Biaxial strain in the (0001) plane required for a given band gap of GaInP2 (R3m)

The aim is to find the biaxial strain in the (0001) plane at which GaInP2 (R3m) has a band gap of 0.584 eV, within 0.010 eV. The band gap is calculated with PBEsol in VASP 6.6.1. Runs are possible only at the following settings: -1.5, 0, +1.5 and +3 %.

A first calculation at -1.5 % gives 0.729 eV. The first run used the outermost setting and gave a value that is too high. Only settings on one side remain, so the next run uses 0 %. It gives 0.659 eV. By a linear estimate through the last two points, the target lies at about +1.6 %. The next run uses +1.5 % and yields 0.579 eV. That lies within the tolerance, so no further run is needed. Total: three runs.

All runs are collected in the following table in chronological order.

| strain (%) | band gap (eV) |
|---|---|
| -1.5 | 0.729 |
| 0 | 0.659 |
| 1.5 | 0.579 |